Crystals that contain magnesium with a given band gap

For 14 crystals that contain magnesium, the question is which one has a band gap of 3.9 eV within 0.2 eV. Runs use optB88-vdW with VASP, one crystal at a time. All crystal structures are those relaxed with r2SCAN before the present runs.

The candidates and their mean atomic masses, known in advance:

| candidate | mean atomic mass (u) |
|---|---|
| MgZn2Te3 (Cmc2_1) | 89.6 |
| Mg2CdWSe6 (Imm2) | 81.9 |
| MgZn2O3 (Cmc2_1) | 33.8 |
| Mg2TaO3 (Immm) | 46.3 |
| MgHg4S5 (I-4m2) | 98.7 |
| MgZrTiO5 (Cmc2_1) | 30.4 |
| MgSc2GeO6 (P2_1/c) | 28.3 |
| Mg2ZnSe2S (Cmc2_1) | 50.7 |
| Y2MgO4 (I4/mmm) | 38.0 |
| MgAlAu2 (P6_3/mmc) | 111.3 |
| MgZn3O4 (Cmmm) | 35.6 |
| Mg2AlGaAu4 (P-3m1) | 116.6 |
| MgGaAu2 (P6_3/mmc) | 122.0 |
| La2Mg17 (R-3m) | 36.4 |

Within crystals that contain magnesium, earlier data link a higher mean atomic mass with a smaller band gap in most cases. This guides the choice, and the rule is not applied beyond crystals that contain magnesium.

The search begins with Mg2CdWSe6, whose band gap comes out at 0.2 eV. This is too low, so a crystal with a lower mean atomic mass is next: MgSc2GeO6, with 28.3 u. It gives 4.4 eV. A linear estimate through the last two points gives a mean atomic mass of about 34.7 u, so MgZn3O4, at 35.6 u, is next. It yields 1.5 eV. By linear estimate from the last two results, the target lies near a mean atomic mass of 29.6 u. The closest remaining candidate, MgZrTiO5 at 30.4 u, gives 3.3 eV. Search result: none. The expected mean atomic mass lies between 28.3 u and 30.4 u, according to the search rule and the values computed so far. None of the untried candidates has a mean atomic mass in this range. The closest value, 4.4 eV, belongs to MgSc2GeO6.